Using Quantum ESPRESSO with PBEsol, we search for the biaxial strain in the (001) plane at which the in-plane stress of AlGa3O6 (Cm) equals -5.3 GPa, allowing 0.9 GPa. Runs can be performed at -3, -1.5, +1.5 and +3 %, but not at any intermediate setting.

At +1.5 %, the first result is 5.0 GPa. Given that more stretching needs more tensile stress, we step from a result that is too high to -3 %. There we find -8.9 GPa. A straight line through the last two runs reaches the target at about -1.8 %. The nearest available setting, -1.5 %, gives -4.8 GPa. This lies within the tolerance, which completes the search.

The runs are gathered in the table that follows, in the order they were performed.

| strain (%) | in-plane stress (GPa) |
|---|---|
| 1.5 | 5.0 |
| -3 | -8.9 |
| -1.5 | -4.8 |